To find the biaxial strain in the (0001) plane that brings the mean nearest-neighbour distance of Al2AsP (R-3m) to 2.579 Å, within a tolerance of 0.002 Å, a sequence of PBE calculations was run with VASP 6.6.1. Calculations are available only at -1, 0, +1 and +2 %, so the answer has to be drawn from these settings.

A calculation at 0 % provides the starting value of 2.568 Å.

The result so far was too low, and since stretching a crystal usually moves its atoms apart, the next run used +1 %, which gave 2.579 Å.

Since 2.579 Å, obtained at +1 %, meets the target of 2.579 Å, the search concludes after two runs.